### Finding a crystal with the wanted effective electron mass among crystals that contain cadmium

The question was which of 10 crystals that contain cadmium had an effective electron mass of 0.090 mₑ, within 0.010 mₑ. I calculated the effective electron mass for one candidate at a time with r2SCAN in VASP. The crystal structures had been relaxed with PBE before these calculations.

Values of band gap for all candidates were available from earlier calculations, as follows:

```
candidate    structure  band gap (eV)
Cs2CdHgF6        Fm-3m          2.335
Cd3PbS4            R3m          1.670
MgCd5Se3S3        P3m1          1.292
Mg3Zn3Cd2O8       P3m1          1.056
Cd4Te2SeS           Pm          0.549
Cd5TeSe4         I-4m2          0.816
Zn3CdTe2Se2       Cmm2          1.137
CdPbS2             R3m          1.367
MgCdSeS           P3m1          1.694
Mg2Cd6Se5S3         Cm          1.399
```

Among crystals that contain cadmium, earlier results showed band gap and effective electron mass mostly rising together: a larger band gap usually meant a larger effective electron mass. This guided the choice.

The first candidate was Mg3Zn3Cd2O8, and its effective electron mass came out as 0.240 mₑ. Since the value was too high, I went for Cd5TeSe4, with a smaller band gap of 0.816 eV. It came out at 0.084 mₑ. That was within the tolerance of the target, so this crystal was the one I was looking for.